# Selecting a crystal by volume per atom from crystals that contain selenium

The question here is which of 13 crystals that contain selenium has a volume per atom of 21.9 Å³, within 0.6 Å³. I calculated the volume per atom for one candidate at a time with SevenNet-0 in SevenNet.

The mean atomic mass of each candidate is already known and is listed below.

| candidate | structure | mean atomic mass (u) |
|---|---|---|
| AlCuSe2 | Pmn2_1 | 62.12 |
| In2Se2S | Cm | 83.93 |
| Ag6BiSbSe6 | R3 | 103.70 |
| Na2Li2SeS | R3m | 28.48 |
| Zn4TeSe2S | I-42m | 72.39 |
| Hg2Pb2Te3Se | Cm | 159.67 |
| Cd5Te4Se | R3m | 115.14 |
| Pb6Te3SeS2 | P31m | 147.42 |
| GePb3Se4 | P4/mmm | 126.26 |
| Mg5PbSe3S3 | Cm | 55.15 |
| Pb2SeS | P4/mmm | 131.36 |
| Cd3Se2S | Cm | 87.87 |
| CuSbSeO | R3m | 70.07 |

For crystals that contain selenium, earlier results indicate that the volume per atom is mostly larger where the mean atomic mass is higher. I chose the candidates accordingly.

A first calculation for Cd3Se2S gave 28.7 Å³. The value was too high. Mg5PbSe3S3 has a lower mean atomic mass (55.15 u) and gave 26.8 Å³. With the result too high, a lower mean atomic mass was called for, and Na2Li2SeS (28.48 u) came next, giving 21.5 Å³. Its value matches the target of 21.9 Å³ within the tolerance, so this is the crystal I was looking for.